GFN1-xTB calculations in tblite 0.8.0 are used to find the biaxial strain in the (0001) plane at which W2SeS3 (P-3m1) has a maximum zone-centre phonon frequency without LO shift of 431.5 cm⁻¹, to within 1.0 cm⁻¹. Only the settings -1.2, 0, +1.2 and +2.4 % are open for runs.

At 0 % the calculation gives 447.4 cm⁻¹.

The value is above the target, and the direction is not yet known. Second run at +2.4 % gives 431.6 cm⁻¹. This meets the target within the tolerance, and no further runs are needed.